### Selecting among crystals that contain nitrogen by elastic constant C33

Among 14 crystals that contain nitrogen, one is to be found whose elastic constant C33 equals 419.6 GPa within a tolerance of 10.0 GPa. The candidates are calculated one after another, with r2SCAN in the unnamed code. For each candidate, the volume per atom has been calculated previously. These values are collected in the table.

| candidate | volume per atom (Å³) |
|---|---|
| Sc3AlN4 (P4/mmm) | 10.72 |
| Mg2Ni3N (R-3m) | 11.47 |
| Sc2AlN3 (P4/mmm) | 10.49 |
| ZrHf2CN2 (P-3m1) | 12.06 |
| Y2Sc5GaN8 (P4/mmm) | 12.07 |
| SnN3 (R-3m) | 10.90 |
| Hf2SN2 (P6_3/mmc) | 14.20 |
| ZrTaN2 (P-6m2) | 11.23 |
| AcN (wurtzite) | 24.95 |
| TaSeN (P4/nmm) | 13.93 |
| Zr2Mo2CN (I-4m2) | 14.41 |
| YGaN2 (P4/mmm) | 12.60 |
| HfWN (P3m1) | 13.58 |
| ScTiN2 (P4/mmm) | 10.33 |

Among crystals that contain nitrogen, a larger volume per atom has mostly been found to go with a lower elastic constant C33. The choice of candidates is guided accordingly.

ScTiN2 is calculated first. The result is 511.4 GPa. This is too high, so a crystal with a larger volume per atom is taken next: YGaN2, whose volume per atom is 12.60 Å³. It gives 311.8 GPa. A straight line through the last two results puts the target at a volume per atom of about 11.37 Å³. Of the remaining candidates, Mg2Ni3N comes nearest (11.47 Å³), and it gives 243.9 GPa. The rule of thumb is not followed by Mg2Ni3N, whose result lies further from the target. Factors other than the volume per atom must therefore play a part, and the search is continued. As the result is too low, Sc2AlN3 is taken next, its volume per atom of 10.49 Å³ being smaller. The calculation gives 414.6 GPa. The search is concluded here, as this crystal gives the required value.